Here I try to find, out of 15 crystals of three elements, one whose effective hole mass is 2.052 mₑ within 0.080 mₑ. Each candidate is calculated separately with PBE in the unnamed code. The table gives the band gap of each candidate, taken from earlier calculations.

```
candidate     structure  band gap (eV)
CeSO       half-Heusler            1.1
Ga6P5N             P31m            0.6
LiCuS             P-42m            0.6
TaInO4             Cmmm            2.5
ScAlP2             P3m1            1.7
Sc4GaN5            C2/m            0.5
Al2In3P5            R3m            1.2
In4Br3Cl             Cm            1.3
NaGaF4            I-4m2            4.7
Mg3Zn3N4           P2/m            0.9
Sc4InN5            R-3m            0.5
ScAuO2             R-3m            1.8
HfSiO4             Cmmm            1.8
Al5GaN6              Cm            3.6
NaAu7O4            C2/m            0.6
```

I chose candidates with this in mind: among crystals of three elements, earlier results show that the effective hole mass is mostly larger where the band gap is larger.

I start with Sc4InN5, whose effective hole mass comes out at 0.400 mₑ. Too low, so next comes TaInO4 with a larger band gap of 2.5 eV, giving 2.033 mₑ. This crystal meets the target of 2.052 mₑ, which ends the search.